At which strain along [100] under uniaxial stress does the mean nearest-neighbour distance of GaInTe2 (I222) hit 2.9131 Å, within 0.0004 Å? We find out by running PBE calculations in GPAW. The settings available for runs are 0, +0.75, +1.5 and +2.25 %, and only those.

We start at 0 % and get 2.9061 Å. So far the result is too low. We know that stretching a crystal usually moves its atoms apart, so that points to +0.75 % as the next setting. It gives 2.9108 Å. Right direction, not enough distance. The next run is further on, at +1.5 %, and gives 2.9129 Å. The search ends here after three runs: +1.5 % gives 2.9129 Å, within tolerance of the target of 2.9131 Å.